### The strain along [100] under uniaxial stress needed for a target volume per atom in NaLaScNbO6 (C2/m)

For NaLaScNbO6 (C2/m) we search for the strain along [100] under uniaxial stress that gives a volume per atom of 12.67 Å³ within 0.01 Å³. Each run is a PET-OMAD-S+D3(BJ) calculation in UPET. The setup allows runs at 0, +1, +2 and +3 % and at nothing in between.

A first calculation at 0 % yields 12.44 Å³. Our last value was too low, and since stretching a crystal usually gives it more volume, we know where to look next. The run at +1 % gives 12.51 Å³.

The linear estimate from the two latest results is about +3.3 %. At +3 %, the nearest available setting, the result is 12.67 Å³. That meets the target of 12.67 Å³ within the tolerance, so no further runs are needed.